### Progress report: searching crystals of space group Pmc2_1 for a chosen formation energy

Among 9 crystals of space group Pmc2_1, we want one with a formation energy of -1.7361 eV/atom, accepting a deviation of up to 0.0700 eV/atom. The candidates are run one by one with PBEsol in CP2K 2026.2. To guide the choice, the table gives the mean atomic mass of every candidate, which we already have.

\begin{tabular}{lr}
\hline
candidate & mean atomic mass (u) \\
\hline
ZrTa3Si2 & 115.0 \\
Ni4SiGe & 55.9 \\
WGeO5 & 48.1 \\
NbWO5 & 51.0 \\
CoPdSi2 & 55.4 \\
TaNbO5 & 50.6 \\
ZrPtSi2 & 85.6 \\
Pt4SiGe & 146.8 \\
ZrHfSi2 & 81.5 \\
\hline
\end{tabular}

We let earlier results guide the search. For crystals of space group Pmc2_1, those with a higher mean atomic mass have mostly shown a higher formation energy.

1. A first run for Pt4SiGe yields -0.4568 eV/atom.
2. Since the value is too high, we picked ZrPtSi2, which has a lower mean atomic mass of 85.6 u. The result is -0.6655 eV/atom.
3. That is too high, so the next candidate should have a lower mean atomic mass. We chose WGeO5, whose mean atomic mass is 48.1 u, and it gives -1.7719 eV/atom.

This crystal meets the target within the tolerance, so no further candidates were needed after three runs.